Search over biaxial strain in the (0001) plane for a target elastic constant C11 of AlGaInN3 (P3m1)

Target: an elastic constant C11 of 328.7 GPa (within 2.0 GPa) for AlGaInN3 (P3m1). The biaxial strain in the (0001) plane is varied and each setting is calculated with PBEsol in Quantum ESPRESSO. Calculations are available only at -2.4, -1.6, -0.8 and 0 %.

The first run, at 0 %, gives 298.8 GPa. Because the first run, at the end of the range, gave too low a value, all remaining candidates lie on one side. The next is −0.8 %, with a result of 310.2 GPa. A linear estimate through the last two points gives about −2.10 %, so the next run is at −2.4 %. It yields 332.9 GPa. The target lies between the results at −2.4 % and −0.8 %, so −1.6 % is next. It gives 321.4 GPa. Settings −2.4 % and −1.6 % are adjacent and their results enclose the target of 328.7 GPa. Neither lies within the tolerance, so the search ends without a match. The nearest result is 332.9 GPa, from −2.4 %. Interpolating linearly gives about −2.11 %.